Using r2SCAN in the unnamed code, we calculate the Young's modulus of Si (I4/mmm) at several values of the share of Si replaced by Sn until it reaches 82.24 GPa, within 4.00 GPa. Calculations are available only at 0, 25, 50, 75 and 100 %, so the answer has to be chosen from among these settings.

A first calculation at 75 % yields 64.14 GPa. The result falls short of the target, and one run cannot tell us which way to go. A second run at 100 % gives 51.33 GPa.

The linear estimate from the last two runs is about 40 %, so the next run is at the nearest available setting, 50 %. It gives 81.56 GPa. This is within the tolerance, so the search ends here after three runs.